This search looks for the biaxial strain in the (0001) plane at which the volume per atom of W2Mo2SeS7 (P3m1) equals 17.344 Å³, to within 0.020 Å³. All runs are done with GFN1-xTB in tblite 0.8.0. The available settings are -1.5, -1, -0.5 and 0 %, and no others can be run.

The first run, at 0 %, gives 17.494 Å³. The current result is too high, and stretching a crystal usually gives it more volume. The search therefore continues with −1 %, which gives 17.200 Å³. By a linear estimate from the last two runs, the target lies at about −0.51 %. The next run uses the nearest setting, −0.5 %, and gives 17.348 Å³. This is within the tolerance, and the search ends after three runs.